The surface energy is calculated with MACE-MPA-0 in MACE for one candidate at a time, until one of 12 films with (11-20) faces gives 1.14 J/m² within 0.06 J/m². The table below lists the mean nearest-neighbour distance of every candidate, as obtained in earlier calculations.

| candidate | crystal structure | film | mean nearest-neighbour distance (Å) |
|---|---|---|---|
| AlAuSn2(11-20) | P-3m1 | 6.8 Å | 2.7743 |
| RbLuSe2(11-20) | R-3m | 4.2 Å | 2.8834 |
| AlIn2P2N(11-20) | P3m1 | 3.8 Å | 2.2075 |
| NbAlN2(11-20) | P-3m1 | 5.8 Å | 1.9698 |
| AlInSbAs(11-20) | R3m | 4.3 Å | 2.5538 |
| Si5C3(11-20) | P3m1 | 6.3 Å | 1.8514 |
| NaSn2As2(11-20) | R-3m | 4.1 Å | 2.6909 |
| LaLuCO(11-20) | R3m | 7.1 Å | 2.2444 |
| Al3Rh(11-20) | P-6m2 | 8.7 Å | 2.5249 |
| RhAgO2(11-20) | R-3m | 4.7 Å | 2.0206 |
| TaRu(11-20) | R-3m | 8.7 Å | 2.6312 |
| Ni2SbAs(11-20) | P-6m2 | 7.5 Å | 2.4262 |

In choosing among the candidates, use is made of the observation that, for films with (11-20) faces, a larger mean nearest-neighbour distance mostly goes with a lower surface energy. A surface energy of 0.39 J/m² is obtained for NaSn2As2(11-20), the first candidate. The result is too low. AlIn2P2N(11-20), whose mean nearest-neighbour distance is smaller at 2.2075 Å, follows and gives 0.54 J/m². Since the value is too low, Si5C3(11-20) is calculated next for its smaller mean nearest-neighbour distance of 1.8514 Å. The result is 1.58 J/m². A linear estimate from the last two results places the target near a mean nearest-neighbour distance of 2.0021 Å. The closest remaining candidate, RhAgO2(11-20) at 2.0206 Å, yields 1.11 J/m². This matches 1.14 J/m² within the tolerance, so the search is concluded with this crystal.